At what biaxial strain in the plane normal to [111] does the pressure of ZnCu (CsCl type) come to -3.2 GPa, within 0.2 GPa? Calculations with PBE in the unnamed code will settle this. We should keep in mind that runs can only be made at the following settings: -2.5, -2.08, -1.67, -1.25, -0.83, -0.42, +0.42, +0.83, +1.25, +1.67, +2.08 and +2.5 %.

We begin at +1.67 % and obtain -2.7 GPa. The value so far is too high. Since stretching a crystal lowers the pressure in it, the next setting should lie on the side this indicates, and so we take +2.5 %, which gives -3.8 GPa.

A straight line through the last two runs reaches the target at about +2.05 %. The nearest available setting is +2.08 %, and it gives -3.2 GPa. This is within the tolerance, and the search is complete after three runs.